We sought the crystal among 8 crystals of space group I4/mmm that contain chlorine whose effective hole mass is 0.70 mₑ, within 0.08 mₑ. The effective hole mass was calculated for one candidate at a time with PBEsol in VASP. Previous calculations give the band gap of all candidates. They are summarised in the table that follows.

| candidate | band gap (eV) |
|---|---|
| Cs2Pb2BrCl5 | 1.7 |
| Cs4Li2GaInCl12 | 0.9 |
| Rb3Ca2Cl7 | 4.9 |
| K3Ca2Cl7 | 4.7 |
| Cs2InAgBr2Cl4 | 0.4 |
| Rb4HCl3 | 3.3 |
| Cs2Pb2Br5Cl | 1.5 |
| Li5BrCl4 | 5.7 |

Earlier results for crystals of space group I4/mmm that contain chlorine show that those with a larger band gap mostly have a larger effective hole mass. This trend guides the choice of candidates. The first calculation, for Cs2Pb2Br5Cl, gave 0.14 mₑ. With the result below the target, we turned to Cs2Pb2BrCl5, whose band gap of 1.7 eV is larger. It yielded 0.17 mₑ. The value was too low. The next candidate, Rb4HCl3, has a larger band gap of 3.3 eV, and it gave 2.42 mₑ. After three runs, no candidate met the search criterion. The values obtained, together with the selection rule, place the band gap of the sought crystal between 1.7 eV and 3.3 eV. No remaining untested crystal has a band gap in that range. The nearest value, 0.17 mₑ, was obtained for Cs2Pb2BrCl5.